Task: find the strain along [110] under uniaxial stress that brings the volume per atom of WMoSi2Ge2 (P4mm) to 14.458 Å³. The result may deviate by 0.008 Å³. We compute with PBE in GPAW. We can run the calculation at -0.5, 0, +0.5 and +1 %, and at no other setting.

The first run is at 0 %. It gives 14.513 Å³. The value so far is too high. We know that stretching a crystal usually gives it more volume. The next setting is therefore -0.5 %. It gives 14.462 Å³. This matches the target of 14.458 Å³ within the tolerance. The search ends after two runs.